Finding the biaxial strain in the (001) plane that gives Cs2CdPbBr6 (Fm-3m) a target minimum direct gap

The goal is the biaxial strain in the (001) plane that brings the minimum direct gap of Cs2CdPbBr6 (Fm-3m) to 2.490 eV, within 0.004 eV. We calculate with PBE+D3(BJ) in CP2K 2026.2. Runs exist only at the following settings: -2, -1, 0, +1 and +2 %.

Starting at 0 %, the calculation gives 2.472 eV. That is too low, and one run does not show which way to go, so a second run follows at +1 %. It gives 2.452 eV.

A straight line through the two latest runs hits the target at roughly -0.9 %. At -1 %, the nearest available setting, the result is 2.491 eV. The target, 2.490 eV, is reached within the tolerance, and the search stops.

Here, in chronological order, are all the runs covered above.

\begin{tabular}{lr}
\hline
strain (\%) & minimum direct gap (eV) \\
\hline
0 & 2.472 \\
1 & 2.452 \\
-1 & 2.491 \\
\hline
\end{tabular}